Calculations with PBEsol (VASP 6.6.1) were used to establish which share of Ni replaced by Al brings the density of states near the Fermi level of Ni2Pt (P-3m1) to 1.142 states/eV per atom, with a tolerance of 0.020 states/eV per atom. Only the settings 0, 5.56, 12.5 and 25 % were accessible in the calculations.

A value of 1.450 states/eV per atom is obtained in the first run, at 0 %.

The first run was made at one end of the available range, and its result was too high. Only settings on one side of it therefore remain, and the next run uses 12.5 %, which gives 1.201 states/eV per atom.

Moving in the same direction but further, to 25 %, yields 1.137 states/eV per atom.

This lies within the tolerance, so the search ends here.

An interpolation between the runs places the exact value of 1.142 states/eV per atom at roughly 24.02 %.